Among 12 crystals of space group Cm, a crystal with a maximum zone-centre phonon frequency without LO shift of 422 cm⁻¹, within 20 cm⁻¹, is sought. Candidates are calculated one after the other with PET-OMat-S in UPET.

Below, the candidates are listed together with their volume per atom, known from earlier calculations.

| candidate | volume per atom (Å³) |
|---|---|
| NiCu2Pt | 12.641 |
| CoNi2Ag3 | 14.538 |
| Ta2FeBiO8 | 13.055 |
| Sb4Te5Se | 34.441 |
| Ge2SnTe2Se | 28.469 |
| Al4AsP3 | 21.502 |
| Nb3VC2N2 | 10.863 |
| In3NiSn | 23.667 |
| Al2Sb6PN7 | 16.972 |
| ZnCd2HgSe4 | 28.440 |
| MgMnTeSe | 23.134 |
| Al4Cu4PdSn | 15.286 |

The selection is guided by a trend seen in earlier results for crystals of space group Cm: where the volume per atom is larger, the maximum zone-centre phonon frequency without LO shift is mostly lower. A first calculation was made for MgMnTeSe, giving 240 cm⁻¹. The value is too low. The search moves to a smaller volume per atom. For Al2Sb6PN7, with 16.972 Å³, the result is 699 cm⁻¹. Drawing a straight line through the last two results gives a volume per atom of about 20.691 Å³ for the target. Among those left, Al4AsP3 (21.502 Å³) is nearest, and it yielded 423 cm⁻¹. The target of 422 cm⁻¹ is met by this crystal, so the search is ended here.